We seek, among 13 crystals of space group P-43m, a crystal whose volume per atom is 30.774 Å³, to within 0.900 Å³. Candidates are calculated one after another with optB88-vdW in VASP 6.6.1.

We know the mean atomic mass of all candidates beforehand. It is given in the table.

```
candidate  mean atomic mass (u)
Ga4PN3                    43.99
Si3Ge5                    55.93
Cu4ICl3                   60.93
In4PN3                    66.53
Si7C                      26.08
Hg4TeSe3                 145.86
B4PN3                     14.53
Cd4TeSe3                 101.77
Hf3TiO8                   59.28
Sn7C                     105.37
Al4PN3                    22.62
Mg4TeSe3                  57.72
Si3C5                     18.04
```

The choice is guided by a trend seen in earlier results for crystals of space group P-43m. In these, the volume per atom is mostly larger where the mean atomic mass is higher. We begin with Cu4ICl3, which gives 21.637 Å³. The value lies below the target. A higher mean atomic mass is called for, and Cd4TeSe3, at 101.77 u, gives 31.002 Å³. This value is close enough to the target of 30.774 Å³. The search among the crystals ends here.